The target is a density of 2.940 g/cm³ for Mg3BN3 (P4/mmm), within 0.007 g/cm³. The setting to vary is the biaxial strain in the (001) plane. Each run uses PBEsol in VASP. The search is limited to the settings -3, -2, -1 and 0 %.

A run at 0 % comes first. It returns 2.802 g/cm³.

The value so far is too low. We know that stretching a crystal usually lowers its density. The next setting is therefore -2 %. It gives 2.895 g/cm³.

The linear estimate from the last two runs is about -3.0 %. We run the nearest setting, -3 %. The result is 2.944 g/cm³.

This is close enough. The search is complete after three runs.